Which of 10 elemental crystals has a shear modulus of 47 GPa, within 2 GPa? The shear modulus is calculated for one candidate at a time, with PW91 in VASP.

Earlier calculations give the volume per atom of each candidate. The table below lists them.

| candidate | volume per atom (Å³) |
|---|---|
| Si (P6_3/mmc) | 20.431 |
| Ge (diamond) | 24.134 |
| Ge (P4_32_12) | 21.759 |
| Cs (bcc) | 115.392 |
| Pt (fcc) | 15.767 |
| Cu (fcc) | 12.015 |
| K (bcc) | 73.507 |
| Si (I4/mmm) | 21.587 |
| Ru (fcc) | 13.888 |
| Pd (fcc) | 15.353 |

For elemental crystals, earlier results link a larger volume per atom with a lower shear modulus in most cases. The choice of the next candidate followed this rule.

Pd is calculated first. Its shear modulus comes out as 42 GPa. This lies below the target. A smaller volume per atom is needed. Cu has 12.015 Å³ and gives 49 GPa. This is the crystal that was looked for. No further crystals were checked.